Targeting a given shear modulus within crystals that contain oxygen

The search covers 10 crystals that contain oxygen, looking for a shear modulus of 21.1 GPa with a tolerance of 2.0 GPa. Each candidate is calculated separately with MACE-MPA-0 in MACE.

The following table collects the formation energy of each candidate from earlier calculations.

```
candidate,structure,formation energy (eV/atom)
ErNbO4,Cmmm,-3.181
Ba3Ru2SnO9,P-3m1,-1.988
Zr2HfO,C2/c,-1.434
NbAg2OsO6,R-3,-1.345
Bi4TeSeO4,Cmmm,-1.062
Ce2AlRuO6,P4/mmm,-2.663
Ga6O,R-3m,-0.406
Zr2Si3O10,Imm2,-3.043
NaLiAg2O2,C2/c,-0.922
Hf2GeSnO8,Cmmm,-2.709
```

Among crystals that contain oxygen, a higher formation energy mostly goes with a lower shear modulus, according to earlier results. The search uses this trend to pick the next candidate. Ba3Ru2SnO9 comes first and gives 64.3 GPa. Since the result exceeds the target, the next choice is Ga6O, whose formation energy of -0.406 eV/atom is higher. It yields 21.1 GPa. This is the crystal sought, and the search ends.